We look for the biaxial strain in the (001) plane that brings the density of AlFeCo2 (Heusler) to 7.663 g/cm³, with a tolerance of 0.009 g/cm³. The calculations use PBEsol as implemented in the unnamed code. The calculations are limited to a fixed set of settings, namely -3, -2, -1 and 0 %.

Our first run is at 0 % and gives 7.484 g/cm³. It is well established that stretching a crystal usually lowers its density. With the current value too low, the sensible next choice is -1 %, and it yields 7.546 g/cm³. A linear estimate through the two most recent results points to about -2.9 %. At -3 %, the nearest setting available, we get 7.659 g/cm³. That meets the target: at -3 %, the result is 7.659 g/cm³, after three runs in total.